Among 9 crystals of space group P4mm, I search for a formation energy of −1.5374 eV/atom within 0.0600 eV/atom, using rev-vdW-DF2 in VASP for one candidate after another. The table gives the mean nearest-neighbour distance of each candidate, taken from earlier calculations.

| candidate | mean nearest-neighbour distance (Å) |
|---|---|
| Mg4Te3Se | 2.770 |
| ScInPI | 2.854 |
| CaZnSn2S4 | 2.621 |
| Cr2SiPbO6 | 1.899 |
| Al2TlSbC | 2.300 |
| Cr2SnPbO6 | 1.936 |
| Cr2GePbO6 | 1.912 |
| Mn2SbCl | 2.481 |
| LiBiO2 | 2.058 |

Earlier results for crystals of space group P4mm show that those with a larger mean nearest-neighbour distance mostly have a higher formation energy. I used this to choose among the candidates.

1. Cr2SiPbO6 comes first, and its formation energy is −1.6225 eV/atom.
2. Since the value is below the target, I choose Cr2SnPbO6, whose mean nearest-neighbour distance is larger at 1.936 Å. Its result is −1.7147 eV/atom.
3. Contrary to the rule of thumb, Cr2SnPbO6 took the value further from the target. The mean nearest-neighbour distance clearly does not decide everything, and I go on. To bring the value up, I pick LiBiO2, with a larger mean nearest-neighbour distance (2.058 Å), and get −1.5783 eV/atom.

With this result, the search is complete. This is the crystal I was after.